The task is to find which of 10 crystals that contain lanthanum has a mean nearest-neighbour distance of 2.7308 Å, within 0.0300 Å. We shall calculate the mean nearest-neighbour distance with SevenNet-l3i5 in SevenNet 0.13.0, taking one candidate after another. The table below lists the mean atomic mass of each candidate, which is already known.

| candidate | structure | mean atomic mass (u) |
|---|---|---|
| La2BiN | P4/nmm | 125 |
| LaNbO4 | Cmmm | 49 |
| LaAlGe | I4_1md | 80 |
| LaGdCuO4 | I4mm | 61 |
| La4Se3SO2 | Pmc2_1 | 86 |
| Ba2LaRuO6 | R-3 | 61 |
| LaAl2Ni | Cmmm | 63 |
| RbLaSn2S6 | P4/mmm | 65 |
| LaLuAl2O6 | I-42m | 46 |
| La2MgWO6 | R-3 | 58 |

We can use earlier results for crystals that contain lanthanum here: those with a higher mean atomic mass mostly have a larger mean nearest-neighbour distance, so this guides the choice.

We start with LaAl2Ni, whose mean nearest-neighbour distance comes out as 2.6511 Å. That falls short of the target, so we choose a candidate with a higher mean atomic mass, namely RbLaSn2S6 at 65 u. The calculation gives 2.7269 Å. This lies within the tolerance, so we have found our crystal after two runs.